# Dependence of the extinction coefficient at 193 nm of Ge3PbTe4 (R3m) on pressure

The question addressed here is at which pressure the extinction coefficient at 193 nm of Ge3PbTe4 (R3m) comes to 2.10 within 0.02. Calculations with r2SCAN (shifted to the PBEsol0 gap) in VASP provide the answer. Runs can be carried out at 0, 1, 2 and 3 GPa, and at no other setting.

At 0 GPa, the initial run gives 2.40. The value from the first run, made at the end of the available range, is too high. The search accordingly moves to the settings that remain on one side, beginning with 1 GPa, which gives 2.27. Following a straight line through the two latest results leads to about 2.3 GPa. The nearest setting, 2 GPa, produces 2.10. The target of 2.10 is thereby met within the tolerance, and the search ends after three runs.